Screening crystals of space group P4/nmm that contain fluorine by entropy at 298 K

Suppose we need an entropy at 298 K of 32.08 J/(K·mol of atoms), within 0.20 J/(K·mol of atoms), and have 8 crystals of space group P4/nmm that contain fluorine to choose from. Using PET-OMAD-S in UPET 0.3.1, we calculate the entropy at 298 K of one candidate after another.

Each candidate's mean atomic mass is already available:

| candidate | mean atomic mass (u) |
|---|---|
| BaAgSF | 74.1 |
| BaAgTeF | 97.9 |
| BaZnAsF | 74.2 |
| CaAgTeF | 73.6 |
| CaZnAsF | 49.8 |
| BaBrF | 78.7 |
| SrBrF | 62.2 |
| SrZnAsF | 61.7 |

Earlier results for crystals of space group P4/nmm that contain fluorine show that those with a higher mean atomic mass mostly have a higher entropy at 298 K. We use this to guide the choice.

1. The calculation for BaAgSF, the first candidate, gives 38.29 J/(K·mol of atoms).
2. That is too high, so the next crystal should have a lower mean atomic mass: CaZnAsF, with 49.8 u. It gives 32.17 J/(K·mol of atoms).

This is the crystal we were looking for.